Using PBE in the unnamed code, we searched for the pressure that brings the volume per atom of TiSi2 (Fddd) to 12.16 Å³, with a tolerance of 0.10 Å³. Our runs are restricted to -1, 0, 0.9, 2.1, 4.5, 9, 15, 22.5 and 30 GPa, which means any answer must come from among these points.

Our starting point was 0 GPa, where the calculation gave 14.16 Å³. The value obtained so far was too high, and since pressure lowers the volume per atom, the search moved to 9 GPa, which gave 13.39 Å³. Following a straight line through the previous two results, we expected to meet the target at about 23.38 GPa. The closest available setting, 22.5 GPa, gave 12.53 Å³. The last two runs, joined by a straight line, point to about 28.31 GPa. At 30 GPa, the nearest setting we could use, the calculation gave 12.16 Å³. That is close enough to the target of 12.16 Å³, and no further runs were needed.

The table below lists all runs described so far, in the order in which they were made.

\begin{tabular}{lr}
\hline
pressure (GPa) & volume per atom (Å³) \\
\hline
0 & 14.16 \\
9 & 13.39 \\
22.5 & 12.53 \\
30 & 12.16 \\
\hline
\end{tabular}